# ZnIn2Se4 (I-42m): finding the right share of Se replaced by Te for a target formation energy

Task: tune the share of Se replaced by Te until ZnIn2Se4 (I-42m) has a formation energy of -0.366 eV/atom, within 0.010 eV/atom. All runs are PBEsol in VASP. The available settings are limited to 0, 25, 50, 75 and 100 %, and the answer must be sought among these.

First run at 0 %: -0.558 eV/atom. Since the first run already used an extreme setting and its value was too low, the search can only move one way. 50 % is next and gives -0.427 eV/atom. From a straight line through the two latest results, the target should be near 73 %. At 75 %, the closest option, the result is -0.370 eV/atom. That matches -0.366 eV/atom within the tolerance. Search finished.